Calculations with CHGNet 0.3.0 in the chgnet package determine which pressure brings the lattice parameter a of BaTiO3 (R3m) to 5.69 Å, within 0.01 Å. Only the settings 0, 3, 6 and 12 GPa are accessible to the calculations.

At 12 GPa, the first calculation yields 5.59 Å. With the result too low, the search turns to the side indicated by physics: pressure usually shortens the lattice parameters. Accordingly, 3 GPa is run next and returns 5.70 Å. This is within the tolerance of the target, and the search stops after two runs.